The target is a mean nearest-neighbour distance of 2.405 Å, with a tolerance of 0.030 Å, among 13 crystals of three elements. Each candidate is calculated separately with PBEsol in the unnamed code. The table below gives the known mean atomic mass of each candidate.

\begin{tabular}{lrr}
\hline
candidate & structure & mean atomic mass (u) \\
\hline
CaGaO & P4/nmm & 41.9 \\
InFe3Ir4 & Pmmm & 131.4 \\
AlInP2 & R3m & 50.9 \\
Sc3Al2N5 & C2/m & 25.9 \\
YB3O6 & Ibam & 21.7 \\
LaCoSi & P4/nmm & 75.3 \\
Hf2AgSb3 & P-4m2 & 138.4 \\
TaSiC2 & R-3m & 58.3 \\
CuPtTe2 & P4/mmm & 128.5 \\
AlInSe2 & P4/mmm & 74.9 \\
Ni3Pd3Sn2 & Pmm2 & 91.6 \\
Mg5Zn3O8 & R3m & 27.9 \\
Sn2PbO4 & P4\_2/mbc & 72.7 \\
\hline
\end{tabular}

Earlier results for crystals of three elements show that those with a higher mean atomic mass mostly have a larger mean nearest-neighbour distance. That guides the choice of the next candidate.

1. Starting with AlInSe2, the calculated mean nearest-neighbour distance is 2.810 Å.
2. That is too high, so the next pick has a lower mean atomic mass: Mg5Zn3O8, with 27.9 u. It gives 2.111 Å.
3. The straight line through the two most recent results crosses the target at a mean atomic mass of about 47.7 u. AlInP2, at 50.9 u, is the closest candidate left and gives 2.407 Å.

That is within the tolerance, so this crystal is the one being looked for.